### Adjusting the strain along [001] under uniaxial stress until TiPtSi (half-Heusler) has the wanted transverse strain

At what strain along [001] under uniaxial stress does TiPtSi (half-Heusler) reach a transverse strain of 0.255 %, to within 0.040 %? I run PBE calculations in VASP to answer that. The available runs cover -1, -0.5, +0.5 and +1 %, with nothing in between.

At −0.5 %, the first run comes out at 0.188 %.

At this point the result is too low, and a crystal that is stretched in one direction usually shrinks across it. That points to −1 %, and the run there gives 0.377 %.

Although 0.255 % falls between the results for the neighbouring settings −1 % and −0.5 %, neither of them comes within the tolerance, so the search ends without a match. Of the two, −0.5 % comes closest with 0.188 %, and interpolating linearly between them puts the target near −0.68 %.